**Locating the biaxial strain in the (001) plane at which TiPtSi (half-Heusler) reached the desired density**

The question was at which biaxial strain in the (001) plane the density of TiPtSi (half-Heusler) would reach 8.69 g/cm³, within 0.01 g/cm³. Calculations with revPBE in SIESTA were used to answer it. No settings other than -2.4, -1.6, -0.8 and 0 % could be used for the runs.

The search began at −2.4 %, where the value came out at 8.80 g/cm³. The current result was too high. As stretching a crystal usually lowers its density, the setting was moved to −0.8 %, where the value came out at 8.69 g/cm³. This result met the target of 8.69 g/cm³ within the tolerance, which ended the search after two runs.